### Selecting from crystals of space group R3m by maximum zone-centre phonon frequency without LO shift

Target: a maximum zone-centre phonon frequency without LO shift of 303 cm⁻¹ ± 20 cm⁻¹, sought among 11 crystals of space group R3m. Each candidate is a separate SevenNet-0 calculation in SevenNet.

Previous calculations supply the bulk modulus of each candidate, shown in the table that follows.

```
candidate    bulk modulus (GPa)
NbSi6C7                   204.7
NaFe4BiO8                  91.2
In7As6P                    42.3
Si2Sn2Pb                   47.6
Hf3TiC3N                  254.8
HfTa2Nb2C5                292.4
AlGa2InSb4                 41.0
BaHfO2F2                  117.0
YSc2Al2N5                 226.0
SrEuNF                     60.2
Mg2Zn3Cd2O7               110.3
```

The choice was guided by earlier results for crystals of space group R3m: where the bulk modulus is higher, the maximum zone-centre phonon frequency without LO shift is mostly higher as well. A first calculation for AlGa2InSb4 returns 273 cm⁻¹. The value is below the target, so SrEuNF is chosen for its higher bulk modulus of 60.2 GPa. Its result is 370 cm⁻¹. Draw a straight line through the last two results. It reaches the target near a bulk modulus of 46.9 GPa. The closest remaining candidate is Si2Sn2Pb (47.6 GPa), and it gives 316 cm⁻¹. That matches 303 cm⁻¹ closely enough, so the search stops after three runs.